Goal of this search: a mean nearest-neighbour distance of 2.2056 Å for BeSe (zinc blende), with a tolerance of 0.0020 Å. The setting varied is strain along [111] under uniaxial stress. Calculations use PBEsol in Quantum ESPRESSO. The choice of settings is fixed. Calculations can be done at -3.6, -2.4, -1.2 and 0 %, and at no other values.

First try: 0 %. This gives 2.2210 Å. Here the result is too high. It is known that stretching a crystal usually moves its atoms apart. Following this, we try −1.2 %. It yields 2.2050 Å. This is within the tolerance. The search ends.